This section locates, by LDA calculations in CP2K 2026.2, the pressure for which the Fermi velocity of SiSn2C (R3m) equals 8.09 ×10⁵ m/s within 0.03 ×10⁵ m/s. Calculations are available only at 0, 2, 4 and 6 GPa.

The first run, at 0 GPa, gives 7.60 ×10⁵ m/s. Starting from an extreme setting, the first run fell short of the target. With one side of the range excluded, 2 GPa was chosen next and gave 7.87 ×10⁵ m/s. A straight line through the two most recent points meets the target near 3.6 GPa. The run at 4 GPa, the nearest possible setting, yields 8.10 ×10⁵ m/s. The result meets the target of 8.09 ×10⁵ m/s within the tolerance, ending the search after three runs.